## Tuning the volume per atom of WMo3N4 (P-6m2) by strain along [11-20] under uniaxial stress

Target: a volume per atom of 10.22 Å³ for WMo3N4 (P-6m2), within 0.01 Å³. Calculations with PET-OMat-S in UPET search over strain along [11-20] under uniaxial stress. Available settings for runs: -1.6, -0.8, 0, +0.8 and +1.6 %, and none in between.

At +1.6 %, the result is 10.29 Å³.

The current value is too high. As stretching a crystal usually gives it more volume, the search steps to +0.8 % and obtains 10.25 Å³.

On a straight line through the last two points, the target lies at about +0.20 %. A run at the nearest setting, 0 %, gives 10.22 Å³.

The result lies within tolerance, and the search is complete after three runs.

Table of runs, in order of execution:

| strain (%) | volume per atom (Å³) |
|---|---|
| 1.6 | 10.29 |
| 0.8 | 10.25 |
| 0 | 10.22 |